## A search among crystals that contain tin for a chosen density of states near the Fermi level

My question here is which of 8 crystals that contain tin reaches a density of states near the Fermi level of 0.36 states/eV per atom, with a tolerance of 0.01 states/eV per atom. I answered it by calculating candidates one after another with PBEsol+D3(BJ) in VASP. The geometries come from an earlier relaxation with PBE.

The candidates and their known mean atomic masses are as follows.

\begin{tabular}{lrr}
\hline
candidate & structure & mean atomic mass (u) \\
\hline
Si2Ge2SnC & Cm & 55 \\
CdSnP2 & R3m & 73 \\
Cu3AuSn4 & P-3m1 & 108 \\
Li3Ag3Sn2 & Pmm2 & 73 \\
Zn2AuSn2 & Ccc2 & 113 \\
CuAg2Sn & P2\_1/m & 99 \\
LuGaSn & Imma & 121 \\
Si2Ge2SnC & Imm2 & 55 \\
\hline
\end{tabular}

Earlier results for crystals that contain tin show that those with a higher mean atomic mass mostly have a higher density of states near the Fermi level. I use this to guide the choice of the next candidate. The first candidate is Li3Ag3Sn2, with a density of states near the Fermi level of 0.27 states/eV per atom. This is too low, so I turned to a crystal with a higher mean atomic mass: CuAg2Sn, whose mean atomic mass is 99 u. It gives 0.26 states/eV per atom. With CuAg2Sn the value went the wrong way, against the expected tendency. Clearly the mean atomic mass does not settle the matter alone, and the search goes on. Since the value falls short of the target, the next candidate should have a higher mean atomic mass. I chose LuGaSn (121 u) and obtained 0.52 states/eV per atom. A linear estimate from the last two results places the target near a mean atomic mass of 107 u. The closest remaining candidate is Cu3AuSn4 (108 u), which gives 0.35 states/eV per atom. I stop here, since this crystal meets the target of 0.36 states/eV per atom.